## Searching over the thickness of a film with (010) faces for a target mean nearest-neighbour distance in YCoC2 (Amm2)

We wish to determine the thickness of a film with (010) faces that brings the mean nearest-neighbour distance of YCoC2 (Amm2) to 1.8061 Å, to within 0.0020 Å. The calculations are made in Quantum ESPRESSO 7.5 with PBE. It should be kept in mind that runs are possible at 4.5, 6.8, 9 and 11.3 Å and at no other settings.

Our starting point is 4.5 Å, which gives 1.7606 Å. With the first run at an end of the range and its result too low, the remaining candidates lie on one side. 9 Å is run next and gives 1.7981 Å. The direction was correct, but the target has not yet been reached. Continuing to 11.3 Å, we obtain 1.8053 Å. This lies within the tolerance, and we stop the search at this point.